We look for a crystal with a band gap of 2.235 eV, within 0.060 eV, among 8 crystals that contain indium, calculating one candidate after another with PBE in SIESTA. The crystal structures had already been relaxed with LDA before these calculations were made.

What we do know beforehand is the mean atomic mass of every candidate, as follows.

```
candidate    structure  mean atomic mass (u)
Al5In2            C2/m                  52.1
YSc3InN5            Cm                  40.9
ScInN2          P4/mmm                  46.9
InGaZnO4           R3m                  44.8
YScInN3           C2/m                  48.5
In4Sb2AsP         Ama2                 101.1
InHO2           Pmn2_1                  37.0
Ga2In2Bi3F3         R3                 105.3
```

For crystals that contain indium, past results indicate that the mean atomic mass and the band gap tend to move in opposite directions. A higher mean atomic mass therefore points to a smaller band gap, which informs the next choice.

First up is YSc3InN5: its band gap comes out at 0.693 eV.

That is too low, so the next candidate should have a lower mean atomic mass: InHO2, with 37.0 u. It gives 2.218 eV.

This is the crystal being sought, so the search ends here.